Finding the strain along [001] under uniaxial stress that gives VRh3 (Cu3Au type) the wanted mean nearest-neighbour distance

At what strain along [001] under uniaxial stress does VRh3 (Cu3Au type) reach a mean nearest-neighbour distance of 2.638 Å, within 0.001 Å? To find out, I run calculations with PBEsol in VASP. The setup allows runs at 0, +0.8, +1.6 and +2.4 %, with no settings in between or beyond these.

I start at 0 %, which gives 2.655 Å. The starting point was the extreme setting, and the value it produced was too high. Because no setting lies further out, the remaining candidates are all on one side. Running +1.6 % gives 2.643 Å.

From the last two runs, a linear estimate gives +2.27 %. The closest setting available is +2.4 %, and it gives 2.637 Å. The result is within the tolerance, so no further runs are needed. The search took three runs in total.

The table below lists all runs described above, in the order in which they were made.

| strain (%) | mean nearest-neighbour distance (Å) |
|---|---|
| 0 | 2.655 |
| 1.6 | 2.643 |
| 2.4 | 2.637 |